We want the mean nearest-neighbour distance of MnMoO4 (Cmmm) to come to 1.8873 Å, within 0.0007 Å, by changing the biaxial strain in the (010) plane. Calculations with LDA in VASP show when it does. The choice is limited to -0.5, 0, +0.5 and +1 %, the only settings at which runs can be made.

The search begins at 0 %, which gives 1.8831 Å. Because stretching a crystal usually moves its atoms apart, a value that is too low points to +0.5 %. That run gives 1.8875 Å.

That is close enough to the target of 1.8873 Å, and we are done after two runs. For exactly 1.8873 Å, interpolation between the runs gives about +0.477 %.